### Searching crystals that contain scandium for a target density of states near the Fermi level

Among 11 crystals that contain scandium, we want the one that reaches a density of states near the Fermi level of 0.72 states/eV per atom, within 0.04 states/eV per atom. We compute the density of states near the Fermi level with r2SCAN in VASP 6.6.1, one crystal after another.

Earlier calculations already give the mean nearest-neighbour distance of each candidate, so we list them here.

```
candidate     structure  mean nearest-neighbour distance (Å)
Sc2In          P6_3/mmc                                2.990
Sc6FeTe2          P-62m                                2.817
ScAlAu     half-Heusler                                2.730
ScTaC2             Pmmn                                2.221
ScAlSb2          P4/mmm                                2.888
Sc3ZrN4           Pm-3m                                2.263
ScCd          CsCl type                                3.054
LiSc2Pt         Heusler                                2.852
Sc2PCl             Fmmm                                2.619
ScSe          rock salt                                2.734
ScZrInC           P-6m2                                2.519
```

Among crystals that contain scandium, a larger mean nearest-neighbour distance mostly goes with a higher density of states near the Fermi level, judging by earlier results. That guides our choice here. The first candidate is Sc2In, which gives 1.37 states/eV per atom. That lands too high. We choose ScZrInC, which has a smaller mean nearest-neighbour distance of 2.519 Å, and get 0.55 states/eV per atom. We take a linear estimate through the last two results: a mean nearest-neighbour distance of about 2.617 Å. The best match left is Sc2PCl, at 2.619 Å, which gives 0.69 states/eV per atom. This crystal fits 0.72 states/eV per atom, and the search ends here after three runs.